Calculations with PBE in GPAW determine the biaxial strain in the (0001) plane that brings the minimum direct gap of NaBiS2 (R-3m) to 1.64 eV within 0.01 eV. Of all settings, only -1.6, -0.8, 0, +0.8 and +1.6 % can be used for runs.

Starting at 0 %, the result is 1.59 eV.
The result is too low, but a single run does not give the direction. At +1.6 %: 1.49 eV.
A straight line through the last two runs reaches the target at about -0.80 %. The nearest available setting, -0.8 %, gives 1.64 eV.
That matches 1.64 eV within tolerance, and the search stops here, after three runs.